**Adjusting the biaxial strain in the (001) plane to reach a target density in CoNi3Si8 (Pmmm)**

We look for the biaxial strain in the (001) plane at which CoNi3Si8 (Pmmm) has a density of 5.011 g/cm³. A result within 0.010 g/cm³ of this counts as a match. All runs use PET-OMAD-S in UPET. Before we look for an answer, keep in mind that calculations can only be run at a fixed set of settings, namely -2, -1, 0, +1 and +2 %.

As a starting point we choose +2 %, and the calculation gives 4.846 g/cm³. Let us use what we know from physics. The current value is too low, and stretching a crystal usually lowers its density. That points us toward +1 %, and the calculation gives 4.903 g/cm³. If we draw a straight line through the last two results, it meets the target at roughly -0.9 %. We take the closest available setting, -1 %, and get 5.014 g/cm³. That result lies within the tolerance, and we can stop here. The search took three runs.

Here is a summary of each run in this example, in the same order as they were carried out.

| strain (%) | density (g/cm³) |
|---|---|
| 2 | 4.846 |
| 1 | 4.903 |
| -1 | 5.014 |